For TiSi2 (Cmcm), we searched for the thickness of a film with (001) faces at which the work function equals 4.439 eV to within 0.002 eV, using PBE as implemented in ABINIT. Only the settings 3.6, 5.4, 7.2 and 8.9 Å are accessible in these calculations.

Starting at 8.9 Å, we obtain 4.511 eV.

Because the first run was made at an extreme setting and its value came out too high, the search can move in one direction only. With 7.2 Å, the result is 4.438 eV.

The result falls within the tolerance, which completes the search after two runs.